# Selecting among crystals of space group R-3m that contain tellurium by volume per atom

Which of 8 crystals of space group R-3m that contain tellurium reaches a volume per atom of 31.47 Å³, within 0.50 Å³? Candidates are calculated one after another with PBEsol in the unnamed code. Known mean atomic mass for all candidates is listed below.

| candidate | mean atomic mass (u) |
|---|---|
| PtTe | 161.3 |
| TlBiTe2 | 167.1 |
| TiAgTe2 | 102.7 |
| Te | 127.6 |
| CoCuTe2 | 94.4 |
| Zr2TeS | 85.5 |
| Bi2Te3 | 160.2 |
| BiTe | 168.3 |

In earlier results for crystals of space group R-3m that contain tellurium, the mean atomic mass and the volume per atom mostly rise together. A candidate with a higher mean atomic mass is therefore expected to have a larger volume per atom.

1. PtTe is calculated first and gives 22.50 Å³.
2. To raise the value, BiTe (mean atomic mass 168.3 u, so higher) is tried: 31.86 Å³.

That meets the target within the tolerance. This crystal is the one sought, and the search ends here.